### Finding the strain along [110] under uniaxial stress that gives Sc2Hg3Sb4 (P-43m) the wanted band gap

Which strain along [110] under uniaxial stress gives Sc2Hg3Sb4 (P-43m) a band gap of 0.89 eV, within 0.01 eV? Calculations with HSE06 in VASP 6.6.1 settle this. The crystal structures used here are relaxed beforehand with r2SCAN. The workflow accepts only 0, +1.2, +2.4 and +3.6 % as settings, so the answer has to come from this list.

We start at 0 % and get 0.95 eV.

Our first run sits at an extreme setting, and its value comes out too high. Only settings on one side remain, so we try +2.4 % next, which gives 0.89 eV.

The result falls within the tolerance, and we stop after two runs.